Calculations with revPBE in FLEUR, done one candidate at a time, are used to find which of 14 crystals that contain palladium has a maximum atomic spin moment of 2.797 μB within 0.080 μB. The crystal structures had been relaxed with PBE before these calculations.

Each candidate's density of states near the Fermi level, taken from earlier calculations, is shown in the following table.

```
candidate,DOS within 0.2 eV of the Fermi level (states/eV per atom)
Fe3Pd (Cu3Au type),1.13
Mn2PdIr (P4/mmm),0.70
FePd (R-3m),0.91
Mn2PdPt (P4/mmm),0.52
Co5Pd3 (P-6m2),1.05
Mn2CoPd (P4/mmm),0.46
Mn3NiPdPt (Pmm2),0.46
FePd (CsCl type),1.37
Fe3NiPdPt (Pmm2),0.59
FeNiPdPt (Cmmm),1.00
Fe3Co2Pd (Cmmm),0.94
FePd (P4/mmm),0.68
Ni2Pd (CdI2 type),1.65
CoNiPd2 (Cmmm),1.42
```

Earlier results for crystals that contain palladium show that those with a higher density of states near the Fermi level mostly have a smaller maximum atomic spin moment. This guides the choice among the candidates.

For Mn2CoPd, the first candidate, the calculation gives 3.515 μB. Since the result exceeds the target, Mn2PdIr follows, its density of states near the Fermi level being higher at 0.70 states/eV per atom. The result is 3.740 μB. With Mn2PdIr, the result moves the wrong way, which shows that density of states near the Fermi level alone does not decide the outcome. With the result too high, Fe3Pd is chosen for its higher density of states near the Fermi level of 1.13 states/eV per atom. It returns 2.806 μB. This crystal matches the target of 2.797 μB and is the one that was looked for. The search ends after three runs.